Tuning the volume per atom of Mg2ZnCdO4 (P3m1) by biaxial strain in the (11-20) plane

At which biaxial strain in the (11-20) plane does the volume per atom of Mg2ZnCdO4 (P3m1) reach 12.991 Å³, within 0.020 Å³? Calculations with WC in SIESTA 5.4.2 answer this. Calculations can be done at -2, -1, 0, +1 and +2 % and at no other setting.

A first calculation at -1 % yields 12.895 Å³.

It is known that stretching a crystal usually gives it more volume. With the current value too low, the search continues at 0 %, which yields 13.002 Å³.

This is within the tolerance, and the search ends.